### The share of Sb replaced by Te that gives Al2GaInSb4 (Cm) a chosen distance to the site's neighbours

At which share of Sb replaced by Te does the distance to the site's neighbours of Al2GaInSb4 (Cm) reach 2.8566 Å? A deviation of 0.0030 Å is allowed. The runs use PET-OMat-S in UPET. The settings at which a calculation may be performed are restricted to 0, 6.25, 12.5 and 25 %.

A first calculation at 25 % gives 2.8704 Å.

The first run used a setting at one end of the range. Its result was too high. Only settings on one side remain. The next run uses 12.5 %. It gives 2.8667 Å.

The direction was right. The step was too short. So 6.25 % is next, and it gives 2.8586 Å.

This is within the tolerance. The search ends here.

The table shows each run in turn. The first row is the first run made.

| share replaced (%) | mean distance to neighbours (Å) |
|---|---|
| 25 | 2.8704 |
| 12.5 | 2.8667 |
| 6.25 | 2.8586 |